### A crystal with a set Debye temperature, chosen from crystals that contain aluminium

The task is to find, among 9 crystals that contain aluminium, a crystal whose Debye temperature lies within 20.00 K of 445.19 K. Candidates are calculated one after the other with PET-OMat-S in UPET 0.3.1.

Values of the mean nearest-neighbour distance for all candidates come from earlier calculations and are shown here.

| candidate | mean nearest-neighbour distance (Å) |
|---|---|
| LuAlNiRe (F-43m) | 2.746 |
| ZrHfAlN3 (P3m1) | 2.161 |
| Al6As5P (P3m1) | 2.455 |
| Sc4Al3Ru (Im-3m) | 2.883 |
| Al6Co2NiRu3 (Cmmm) | 2.536 |
| AlGa5N6 (Cm) | 1.945 |
| AlInAs2 (P4/mmm) | 2.771 |
| AlGa3In2N6 (Pm) | 1.978 |
| Sc3AlGaN5 (Cm) | 2.132 |

Since earlier results for crystals that contain aluminium show that those with a larger mean nearest-neighbour distance mostly have a lower Debye temperature, the mean nearest-neighbour distance of each candidate offered a guide to where its Debye temperature would lie.

1. The first result is that of AlGa5N6: 665.94 K.
2. With the value too high, a candidate with a larger mean nearest-neighbour distance follows. Al6As5P, whose mean nearest-neighbour distance is 2.455 Å, gives 402.67 K.
3. The result is too low. Turning to a smaller mean nearest-neighbour distance, the next candidate is ZrHfAlN3 (2.161 Å), which gives 605.01 K.

For reference, the mean nearest-neighbour distance sought lies in the interval from 2.161 Å to 2.455 Å, as follows from the results so far and the rule used to choose candidates. The untried candidates all lie outside this interval. The search therefore closes without a match, and the closest computed value is 402.67 K, for Al6As5P.